The Young's modulus of crystals of space group P3m1: a targeted search

Which of 12 crystals of space group P3m1 has a Young's modulus of 94.75 GPa, within 20.00 GPa? The candidates are calculated one by one with PET-OMAD-S in UPET 0.3.1. Earlier calculations provide the formation energy for each candidate, as given in the following table.

| candidate | formation energy (eV/atom) |
|---|---|
| HfNb2CN2 | -1.2149 |
| Hf2Si4Ge3C3 | 0.0608 |
| InAg2Au | 0.0110 |
| Ru2SiGe | -0.5063 |
| Ga3In2AuBi6 | 0.1208 |
| Zn6Te3Se2S | -0.5169 |
| GaIn2N3 | -0.1454 |
| ZrNb2Mo3N6 | -0.9315 |
| GaIn2P3 | -0.2401 |
| Mg2CuAsP | -0.3619 |
| Zr3Hf2VN6 | -1.7539 |
| ZrNb3Mo2N6 | -1.0310 |

For crystals of space group P3m1, earlier results indicate that the Young's modulus is mostly lower where the formation energy is higher. The choice of the next candidate follows this.

A first calculation for GaIn2N3 yields 155.89 GPa.

Since the value is too high, a candidate with a higher formation energy follows, namely Hf2Si4Ge3C3 with 0.0608 eV/atom. The calculation gives 83.77 GPa.

The result matches the target of 94.75 GPa, so this is the crystal that was looked for.